The question was at which share of W replaced by In the lattice parameter a of W (bcc) would reach 3.4544 Å, within 0.0300 Å. Calculations with PBEsol in VASP were used to answer it. Calculations could be performed at 0, 25, 50, 75 and 100 %, and at these settings alone.

At 100 %, the first calculation yielded 3.7223 Å.

The first run used the extreme setting at one end of the available range, and its value was already too high. Only settings on one side of it could therefore bring the value down, and the next run used 75 %, which gave 3.4550 Å.

The result was therefore close enough to the target of 3.4544 Å, and no further runs were made.